Rigid-ion Morse calculations in LAMMPS are used to find the biaxial strain in the (001) plane at which the density of Al2O3 (C2/m) equals 3.878 g/cm³ to within 0.006 g/cm³. Runs are available at -3, -2, -1 and 0 % and at no other settings.

Starting at 0 %, we get a result of 3.791 g/cm³. The value obtained so far is too low. Since stretching a crystal usually lowers its density, the next run uses -1 %, which gives 3.836 g/cm³. Fitting a straight line through the last two runs, we expect the target near -1.9 %. The closest setting available is -2 %, and there the result is 3.878 g/cm³. The target is reached at -2 %, where the result is 3.878 g/cm³. In total the search needed three runs.